The search concerns 12 crystals that contain titanium. The aim is to find one with a formation energy of -0.51 eV/atom ± 0.09 eV/atom, calculating the candidates one at a time with r2SCAN in VASP 6.6.1. Earlier calculations give the mean nearest-neighbour distance for every candidate. The values are as follows.

```
candidate,structure,mean nearest-neighbour distance (Å)
TiCoO3,R-3,1.91
TiGeN2,R-3m,2.17
HfTi5Ge4,P4/m,2.61
TiPtSiGe,Pmn2_1,2.55
TiGe2SnO6,Fm-3m,2.11
HfTi2CN2,Immm,2.17
TiMoCN,P4/mmm,2.14
TiPt2Mo5,P-4m2,2.54
TiVW2N2,C222_1,2.08
SrTiO3,R-3c,2.10
ZrTi3Ge2,I4mm,2.70
TiWSi2Ge2,P4mm,2.67
```

In earlier results for crystals that contain titanium, the mean nearest-neighbour distance and the formation energy mostly rise together: a larger mean nearest-neighbour distance comes with a higher formation energy. The search uses this.

1. TiGe2SnO6 is calculated first and gives a formation energy of -1.62 eV/atom.
2. This is too low, so a crystal with a larger mean nearest-neighbour distance is next: TiPt2Mo5, with 2.54 Å. It gives -0.25 eV/atom.
3. Since the value is too high, the search moves to a smaller mean nearest-neighbour distance. TiGeN2, with 2.17 Å, gives -0.56 eV/atom.

The search is complete. This crystal is the one that was looked for.